# Adjustment of share of In replaced by Al to reach a target density in InP (wurtzite)

The aim is to determine at which share of In replaced by Al the density of InP (wurtzite) reaches 4.5 g/cm³, within 0.1 g/cm³. This is addressed with calculations at the GFN1-xTB level in tblite. Calculations are available only at 0, 50, 83.3 and 100 %.

Initially, a run is made at 50 %. It returns 3.6 g/cm³. The value lies below the target, but with only one point the direction in which to proceed is undetermined. A run at 100 % gives 2.2 g/cm³. A straight line through the last two runs reaches the target at about 18 %. The nearest available setting lies at 0 %, where the result is 4.5 g/cm³. This satisfies the tolerance. The search therefore ends, having required three runs in total.